Selecting from crystals that contain caesium by mean nearest-neighbour distance

Which of 9 crystals that contain caesium has a mean nearest-neighbour distance of 2.8401 Å, to within 0.0300 Å? We calculate the mean nearest-neighbour distance with PET-OMat-S in UPET, one candidate at a time.

Before any calculation, we already know the mean atomic mass of each candidate, as listed below.

| candidate | mean atomic mass (u) |
|---|---|
| CsPbBr3 (cubic perovskite) | 116 |
| CsNaCd8Bi6 (Pmmm) | 144 |
| CsRbCl8 (Pc) | 50 |
| Cs2LiLuCl6 (Fm-3m) | 66 |
| CsRb3CuIrC4 (P3m1) | 69 |
| CsNiCl3 (P6_3/mmc) | 60 |
| Cs2Pb2I3Br3 (Pmmm) | 130 |
| CsLiBrCl (P4/nmm) | 64 |
| Cs2MnFeS4 (Imm2) | 63 |

A useful guide comes from earlier results for crystals that contain caesium. Those with a higher mean atomic mass mostly have a larger mean nearest-neighbour distance, so we pick candidates with this in mind.

1. We begin with CsNiCl3, for which the calculation gives 2.6645 Å.
2. We fall short of the target, so the next candidate is Cs2LiLuCl6, with a higher mean atomic mass of 66 u. Its result is 2.8272 Å.

This is the crystal we were looking for, and the search ends here after two runs.